Target: a substitution energy of -0.8 eV, within 0.2 eV, among 12 palladium-doped crystals. Each candidate is calculated in turn with r2SCAN+rVV10 in the unnamed plane-wave code.

Known distance to the site's neighbours of the candidates, from previous calculations:

| candidate | crystal structure | defect | mean distance to neighbours (Å) |
|---|---|---|---|
| CdSiP2 | I-42d | Pd-doped, cell of 40 atoms | 2.377 |
| Ti | hcp | Pd-doped, cell of 36 atoms | 2.880 |
| Ta2O5 | Cmmm | Pd-doped, cell of 28 atoms | 1.958 |
| HgS | zinc blende | Pd-doped, cell of 32 atoms | 2.376 |
| Co4RuSi10 | Immm | Pd-doped, cell of 30 atoms | 2.465 |
| V3Cu2 | I4/mmm | Pd-doped, cell of 25 atoms | 2.726 |
| MoS2 | P6_3/mmc | Pd-doped, cell of 54 atoms | 2.455 |
| LiNbO3 | R3c | Pd-doped, cell of 70 atoms | 2.304 |
| ZnO | zinc blende | Pd-doped, cell of 32 atoms | 2.147 |
| NiCu | P4/mmm | Pd-doped, cell of 32 atoms | 2.540 |
| NiO2 | CdI2 type | Pd-doped, cell of 54 atoms | 1.968 |
| FeNi3 | Cu3Au type | Pd-doped, cell of 32 atoms | 2.530 |

Among palladium-doped crystals, a larger distance to the site's neighbours has mostly gone with a lower substitution energy in earlier results. The choice is guided by this. Pd-doped LiNbO3 is calculated first. Its substitution energy comes out as 5.4 eV. Too high. Next comes Pd-doped V3Cu2, whose distance to the site's neighbours is larger (2.726 Å). Result: -0.7 eV. This crystal is the one sought, and the search ends.